Calculations in VASP 6.6.1 with PBE give the refractive index of one candidate at a time. The search covers 13 crystals that contain barium. The target is 2.29, within 0.03. The minimum direct gap of every candidate is known from earlier calculations. Here they are.

```
candidate   structure  minimum direct gap (eV)
BaSrTi2O6        I4mm                      1.8
BaTi2PbO6        I4mm                      2.1
BaSnF6            R-3                      5.5
BaNbAsO6         P312                      2.0
Ba2CaWO6         I4/m                      2.9
Ba3CaNb2O9      P-3m1                      2.9
Ba2NF           P-3m1                      1.7
Ba2TaInO6      P4/mmm                      2.0
BaSe        rock salt                      2.2
Ba2LiReO6       Fm-3m                      1.9
BaTi2PbO6        Amm2                      2.8
BaSnP2O8         C2/m                      3.8
Ba2ZnMoO6       Fm-3m                      2.3
```

For crystals that contain barium, earlier results help. When the minimum direct gap is larger, the refractive index is mostly lower. The choice follows this trend.

1. For BaSnF6, the first candidate, the calculation gives 1.38.
2. That is too low. So a crystal with a smaller minimum direct gap comes next: Ba2ZnMoO6, whose minimum direct gap is 2.3 eV. It gives 2.30.

It meets the tolerance. This crystal is the answer, found after two runs.